# Target density of In4AsP3 (P-43m): search over share of P replaced by N

Calculations with LDA in CP2K were used to determine the share of P replaced by N at which the density of In4AsP3 (P-43m) reaches 6.067 g/cm³, within 0.080 g/cm³. No settings other than 0, 33.3, 66.7 and 100 % were considered in the calculations.

The first run, at 0 %, gives 5.093 g/cm³.

A value that was too low was obtained in the first run, which used one of the two extreme settings. The remaining candidates all lay on one side, and 33.3 % was taken next. The result was 5.563 g/cm³.

A straight line through the last two runs reaches the target at about 69 %. The nearest available setting is 66.7 %, which gives 6.092 g/cm³.

The target 6.067 g/cm³ is thereby reached within the tolerance, and no further runs were made.